In this example we had 10 crystals of space group P3m1 that contain sulfur and wanted to find one with a minimum optical phonon frequency of 42 cm⁻¹, within 1 cm⁻¹. We calculated the minimum optical phonon frequency with r2SCAN in the unnamed code, one candidate at a time.

The mean nearest-neighbour distance of each candidate was already known from earlier calculations. We listed these values in the table below.

```
candidate   mean nearest-neighbour distance (Å)
Mg3TeSeS                                  2.566
Hg6Te3Se2S                                2.704
Zn6Te3Se2S                                2.485
Cd3Se2S                                   2.605
Cd6Te3Se2S                                2.687
Zn2Hg2TeS3                                2.458
Ca2CdHgS4                                 2.597
MgCd5S6                                   2.520
Zn2CdSe2S                                 2.423
Cd3Te2S                                   2.690
```

Among crystals of space group P3m1 that contain sulfur, a larger mean nearest-neighbour distance had mostly gone together with a lower minimum optical phonon frequency in earlier results. This pattern helped us decide which candidate to try.

The search started with Cd3Se2S. The calculation gave 22 cm⁻¹. Too low. We moved to a crystal with a smaller mean nearest-neighbour distance and chose Zn2CdSe2S, at 2.423 Å. Its result was 42 cm⁻¹. This crystal met the target of 42 cm⁻¹ within the tolerance, so we stopped.